Take 14 crystals of space group P3m1 that contain arsenic. We're looking for a density of 4.38 g/cm³, to within 0.06 g/cm³. We compute one candidate at a time, with optB88-vdW in VASP. We don't have to calculate the mean atomic mass. It's already known for every candidate:

| candidate | mean atomic mass (u) |
|---|---|
| Al2InSb2As | 81 |
| Al2GaAs2P | 51 |
| ZrAsBr | 82 |
| Al2SbAs | 63 |
| GaInSbAs | 95 |
| GaB2As2P | 45 |
| SnAsBr | 91 |
| Ga2InAs2P | 73 |
| GaIn2As2P | 80 |
| Al2InAsN2 | 45 |
| Ga2InSbAs2 | 88 |
| Ga2AsN | 57 |
| Al3Ga3SbAs5 | 66 |
| Al2InAsP2 | 51 |

Here is a useful trend. Among crystals of space group P3m1 that contain arsenic, when the mean atomic mass is higher, the density is mostly higher too. Earlier results show this. We follow it.

1. Let's begin with Al2GaAs2P. We get 3.73 g/cm³.
2. That's below the target. We go for a higher mean atomic mass: Ga2InAs2P, with 73 u. Result: 4.90 g/cm³.
3. Draw a straight line through the last two results. Target at a mean atomic mass of about 63 u. So we take Al2SbAs, whose mean atomic mass is 63 u. That gives 3.90 g/cm³.
4. Put a straight line through the last two results. It puts the target at a mean atomic mass of about 68 u. Of those left, Al3Ga3SbAs5 comes closest, at 66 u. It gives 4.41 g/cm³.

That is within the tolerance of the target. So we have found it, after four runs.